## Finding the biaxial strain in the (11-20) plane that gives Hf3Mo3Sn2 (R32) the wanted in-plane stress

This search concerns Hf3Mo3Sn2 (R32). We want the biaxial strain in the (11-20) plane at which its in-plane stress is 3.621 GPa, within 0.400 GPa. All runs use PBEsol in Quantum ESPRESSO. You can run the calculation at -2.4, -1.2, +1.2 and +2.4 %, but at no other setting.

The search starts at +1.2 %, with a result of 2.336 GPa.

The value so far is too low. Since more stretching needs more tensile stress, we move to +2.4 %. It gives 4.530 GPa.

No setting meets the tolerance. The neighbouring settings +1.2 % and +2.4 % give results on either side of 3.621 GPa. The better of the two is +2.4 %, at 4.530 GPa. Linear interpolation puts the target near +1.9 %.